Which biaxial strain in the (0001) plane gives the wanted density for In3AsP2 (P3m1)

I looked for the biaxial strain in the (0001) plane at which In3AsP2 (P3m1) has a density of 5.132 g/cm³, within 0.010 g/cm³. The runs used PET-OMat-S+D3(BJ) in UPET. Keep in mind that the settings are limited to -1.5, -0.75, 0, +0.75 and +1.5 %.

The starting point was +1.5 %, which gave 4.917 g/cm³. So far the value is too low. Since stretching a crystal usually lowers its density, the next setting should be +0.75 %. It gives 4.969 g/cm³. A straight line through the two latest results hits the target near -1.60 %. The nearest setting is -1.5 %, and there the result was 5.127 g/cm³. This lies within the tolerance of the target. The search took three runs.

Here are all the runs, in the order I made them.

| strain (%) | density (g/cm³) |
|---|---|
| 1.5 | 4.917 |
| 0.75 | 4.969 |
| -1.5 | 5.127 |